Using r2SCAN+D3(BJ) in the unnamed code, we calculate the substitution energy of 11 silicon-doped crystals one by one until we find a value within 0.2 eV of 3.3 eV.

The changes in volume per atom of the candidates, known from earlier calculations, are as follows:

```
candidate,crystal structure,defect,change in volume (%)
GeSe2,I-42d,"Si-doped, cell of 48 atoms",-0.3
AsPO4,Pnma,"Si-doped, cell of 48 atoms",1.2
ZnS,P6_3mc,"Si-doped, cell of 48 atoms",0.5
GaAgBrN,R3m,"Si-doped, cell of 28 atoms",-0.5
ZnGeAs2,I-42d,"Si-doped, cell of 40 atoms",-0.5
GaB5As6,Cm,"Si-doped, cell of 36 atoms",-0.7
HfC,rock salt,"Si-doped, cell of 54 atoms",1.7
Ti2GaC,P6_3/mmc,"Si-doped, cell of 32 atoms",-0.7
YScInN3,I4mm,"Si-doped, cell of 30 atoms",6.2
TaNbP2,Imm2,"Si-doped, cell of 36 atoms",0.3
AlGa3P4,P-4m2,"Si-doped, cell of 32 atoms",0.5
```

Among silicon-doped crystals, a larger change in volume per atom has mostly gone with a higher substitution energy in earlier results, and this guides which candidate to try next. We start with Si-doped GaAgBrN. It gives −0.1 eV. Since the value is too low, the next choice is Si-doped HfC, whose change in volume per atom of 1.7 % is larger. It yields 3.3 eV. This crystal falls within the tolerance of the target, so the search ends with it.